# Pressure required for a target band gap in LaSc2SbO6 (R32)

The pressure at which the band gap of LaSc2SbO6 (R32) reaches 1.097 eV, within 0.006 eV, is sought by calculations with PBEsol in SIESTA 5.4.2. Structural relaxation had been carried out separately, with r2SCAN, prior to these calculations. Runs are possible only at the following settings: 0, 4, 8, 12 and 16 GPa.

The initial calculation is performed at 8 GPa and yields 1.038 eV. The value falls short of the target. Since the direction is not known from a single run, a second run is made at 4 GPa, giving 1.067 eV. A straight-line estimate through the last two points gives about −0.1 GPa. The nearest available setting is 0 GPa, and it yields 1.093 eV. The tolerance is met, and the search is concluded after three runs.

A complete list of the runs, in the order in which they were carried out, is given below.

| pressure (GPa) | band gap (eV) |
|---|---|
| 8 | 1.038 |
| 4 | 1.067 |
| 0 | 1.093 |